To find the thickness of a film with (0001) faces at which Au (P6_3/mmc) has a mean nearest-neighbour distance of 2.7358 Å (within 0.0050 Å), calculations were run with EAM using LAMMPS. The data set contains runs for 4.8, 7.2, 11.9 and 16.7 Å, and for no other settings.

The first run, at 7.2 Å, gives 2.8117 Å. This is too high. With one run it is not yet clear which way to go, so a second run is made at 16.7 Å. It gives 2.8363 Å.

Since the result moved away from the target, a run is made at 4.8 Å instead. It gives 2.7345 Å. Since this falls within the tolerance, the search is complete.